The question is at which biaxial strain in the (111) plane the Poisson's ratio of GaAs (zinc blende) reaches 0.26, within 0.01. We answer it with PBEsol calculations in Quantum ESPRESSO. Any run has to use one of -4.5, -3, -1.5 and 0 %. Settings in between are not available.

At 0 % the result is 0.24. The first run used a setting at the end of the range. Its result was too low. Only settings on one side remain. The next run uses −1.5 %. It gives 0.26. That is inside the tolerance. No further runs are needed.